Screening crystals that contain thorium for a target Debye temperature

The task is to find, among 8 crystals that contain thorium, a crystal whose Debye temperature is 345 K within 5 K. We use PBEsol in VASP and calculate one candidate after the other. The table below lists the mean nearest-neighbour distance for each candidate, taken from earlier calculations.

| candidate | mean nearest-neighbour distance (Å) |
|---|---|
| ThAl2 (P6/mmm) | 2.78 |
| ThNi2Si2 (I4/mmm) | 2.48 |
| ThRh3 (Cu3Au type) | 2.88 |
| ThZrTiO6 (Cm) | 2.00 |
| ThTeO (P4/nmm) | 2.70 |
| ThC (rock salt) | 2.65 |
| ThHfSi2O8 (I-4m2) | 1.74 |
| ThPb3 (Cu3Au type) | 3.42 |

To choose the next candidate, we use a trend seen in earlier results for crystals that contain thorium: those with a larger mean nearest-neighbour distance mostly have a lower Debye temperature. We start with ThNi2Si2. Its Debye temperature is 406 K. The value is too high, so we choose ThAl2, which has a larger mean nearest-neighbour distance of 2.78 Å. The calculation gives 347 K. We are within the tolerance now, so the search stops here with this crystal after two runs.